Calculations with PBE, run in Quantum ESPRESSO 7.5, are made one candidate at a time to find which of 10 crystals of two elements reaches an elastic constant C12 of 33.2 GPa, within 4.0 GPa. For each candidate, the volume per atom is already available from earlier calculations.

| candidate | structure | volume per atom (Å³) |
|---|---|---|
| Be5Au | F-43m | 9.5 |
| SiO2 | Fd-3m | 17.3 |
| BeSe | zinc blende | 17.3 |
| YCu | CsCl type | 21.0 |
| MoC | rock salt | 10.4 |
| Li3Bi | Fm-3m | 18.9 |
| CaHg | CsCl type | 27.4 |
| ScN | zinc blende | 14.6 |
| KCl | rock salt | 32.1 |
| TiZn | CsCl type | 15.5 |

For crystals of two elements, earlier results suggest that the volume per atom and the elastic constant C12 tend to move in opposite directions. Candidates with a larger volume per atom are therefore expected to have a lower elastic constant C12.

We start with ScN, which gives 123.9 GPa. Since the value is too high, we turn to CaHg, with a larger volume per atom of 27.4 Å³. The result is 26.8 GPa. Too low. A smaller volume per atom should help, so YCu (21.0 Å³) comes next and yields 49.4 GPa. No match was found. The expected volume per atom lies between 21.0 Å³ and 27.4 Å³, based on the results collected and on the rule that steered the search. None of the candidates not yet tried falls inside this interval. The one that came closest was CaHg, with 26.8 GPa.